The goal: among 15 crystals of three elements, find an effective electron mass of 0.51 mₑ. Within 0.03 mₑ is fine. The effective electron mass comes from PBEsol, run in VASP 6.6.1, candidate by candidate.

The table below shows the band gap for each candidate. We have these from earlier calculations.

```
candidate  structure  band gap (eV)
ScInN2          Pmmm          1.092
VZn3N3      P6_3/mmc          0.473
Ta2ZnO6     P4_2/mnm          2.804
Na4SnO4          P-1          2.134
K3LiO2         Pn-3m          1.611
Sc2CdS4       spinel          0.791
AgSbF4          Cmmm          1.262
Zn3SeS2         P31m          1.735
Tl2SnCl6       Fm-3m          2.287
TaVO5           Pnma          2.098
BaTeSe            Cc          0.374
Al2AsP          Ima2          1.131
ZnCd3P8         C222          0.724
K2PtC2         P-3m1          0.861
SiC2N4         I-42d          2.460
```

We look at earlier results for crystals of three elements. Those with a larger band gap mostly show a larger effective electron mass. So we choose with that in mind.

First candidate: K3LiO2. Result: 0.42 mₑ.

The value is too low, so we move to a larger band gap. We take Zn3SeS2 (1.735 eV) and get 0.15 mₑ.

With Zn3SeS2 we drifted away from the target. So there's more to it than the band gap. Let's continue. Since the value falls short of the target, a candidate with a larger band gap is chosen, namely Ta2ZnO6 (2.804 eV). The calculation yields 0.91 mₑ.

The straight line through the last two results hits the target near 2.241 eV in band gap. Of the crystals left, Tl2SnCl6 is nearest, with 2.287 eV. It comes out at 0.42 mₑ.

A linear estimate from the last two results says: band gap near 2.382 eV. The nearest candidate left is SiC2N4, with 2.460 eV. Result: 0.51 mₑ.

This crystal fits. The search ends here.